Which of 15 films that contain tungsten had an ionisation energy of 6.9 eV, within 0.2 eV? To find out, we calculated the ionisation energy of one candidate at a time, using PBEsol in Quantum ESPRESSO 7.5. Earlier calculations had given us the band gap for each candidate. The table below lists them.

| candidate | crystal structure | film | band gap (eV) |
|---|---|---|---|
| WO3(11-20) | P6/mmm | 12.3 Å | 0.18 |
| TaWN2(11-20) | P3m1 | 6.1 Å | 0.00 |
| IrWO4(100) | P-42_1m | 9.2 Å | 0.22 |
| AlWN2(11-20) | P3m1 | 5.9 Å | 0.34 |
| WPbO4(001) | I4_1/a | 9.0 Å | 3.07 |
| ZnWO4(001) | P2/c | 4.9 Å | 3.91 |
| Li4WO4(101) | I4/m | 5.8 Å | 1.36 |
| CaWO4(101) | I4_1/a | 4.7 Å | 4.98 |
| BaWO4(001) | I4_1/a | 12.5 Å | 4.59 |
| HfWO4(100) | P2_1 | 9.8 Å | 0.33 |
| Hf3W2O10(001) | – | 8 Å, W at the surface | 0.18 |
| Sr2MgWO6(100) | I4/m | 11.1 Å | 1.91 |
| MnWO4(001) | P2/c | 5.0 Å | 1.66 |
| Sr2ZnWO6(010) | P2_1/c | 8.4 Å | 2.32 |
| TiWO4(100) | Imm2 | 8.0 Å | 0.21 |

Among films that contain tungsten, a larger band gap had mostly gone together with a higher ionisation energy in earlier results. This pattern helped us decide which candidate to try. Our first calculation was for Sr2MgWO6(100), which gave 5.5 eV. Too low. We moved to a crystal with a larger band gap and chose ZnWO4(001), at 3.91 eV. Its result was 7.9 eV. The last two results defined a straight line, which met the target at a band gap of about 3.08 eV. We chose WPbO4(001) (3.07 eV) as the closest match and obtained 7.0 eV. The value lay within the tolerance, so this crystal was the one, and the search was complete after three runs.